Calculations with PET-MAD-S 1.6+D3(BJ) in UPET 0.3.1 were used to determine the pressure at which the mean nearest-neighbour distance of Cd3Te2S (Cm) reaches 2.6377 Å, within 0.0020 Å. No settings other than 0, 0.5, 1 and 2 GPa were considered in the calculations.

The search is started at 0.5 GPa, where 2.6452 Å is obtained. The next run used 1 GPa, which gave 2.6366 Å. This setting was chosen on the side indicated by physics, since pressure usually brings the atoms closer together and the preceding value was too high. The deviation from the target is within the tolerance. The search was therefore closed.